### Finding a target effective hole mass among crystals that contain antimony

Among 15 crystals that contain antimony, one with an effective hole mass of 0.536 mₑ, within 0.060 mₑ, was sought. Each candidate was calculated in turn with r2SCAN in the unnamed plane-wave code.

The table below lists the minimum direct gap of the candidates, taken from earlier calculations.

```
candidate              minimum direct gap (eV)
K2LiSbI6 (Fm-3m)                           2.4
RbGaSbH (P3m1)                             1.0
AlGaIn2Sb3As (Cm)                          0.4
LuNiSb (half-Heusler)                      1.4
Al2GaInSbAs3 (Cm)                          1.0
Li2TaSbO6 (R-3)                            4.1
Sr3Si2Sb4 (C2/c)                           0.8
Ba2VSbO6 (Amm2)                            3.2
AlIn3Sb3As (R3m)                           0.4
ScPb2SbO6 (Fm-3m)                          3.3
AlB2Sb2As (P3m1)                           1.5
Ag3SbS3 (R3c)                              1.7
Al5InSb6 (P31m)                            1.2
Sr2Ca2BiSbO (I4mm)                         1.3
ScPb2SbO6 (P4/mmm)                         2.8
```

In earlier results for crystals that contain antimony, those with a larger minimum direct gap mostly also had a larger effective hole mass, and this trend guided the search.

The search began with ScPb2SbO6 (P4/mmm), whose effective hole mass came out as 0.645 mₑ. This was too high, so a crystal with a smaller minimum direct gap came next: K2LiSbI6, with a minimum direct gap of 2.4 eV. It gave 0.842 mₑ. The result for K2LiSbI6 moved away from the target, against the rule of thumb, so the minimum direct gap was not all that mattered. The search continued. Since the value was too high, Ag3SbS3 was calculated next, as its minimum direct gap of 1.7 eV was smaller. The result was 0.501 mₑ. The search ended here, since this crystal was the one being looked for.